To find the share of Se replaced by S at which WMoSe4 (P-6m2) has a density of 7.414 g/cm³ within 0.080 g/cm³, runs at several settings are calculated with MACE-MPA-0+D3(BJ) in MACE 0.3.16. Calculations are available only at 0, 25, 50, 75 and 100 %.

The first run, at 0 %, gives 8.050 g/cm³. The search began at the end of the range of settings, where the result came out too high. This leaves settings on one side only. With 25 % the calculation gives 7.659 g/cm³. The last two runs, joined by a straight line, point to about 41 %. The nearest setting on offer is 50 %. It gives 7.262 g/cm³. The settings 25 % and 50 % are neighbours, and the target of 7.414 g/cm³ lies between their results, yet neither result falls within the tolerance. The closer of the two is 50 %, with 7.262 g/cm³. A straight line between the two results would reach the target at about 40 %.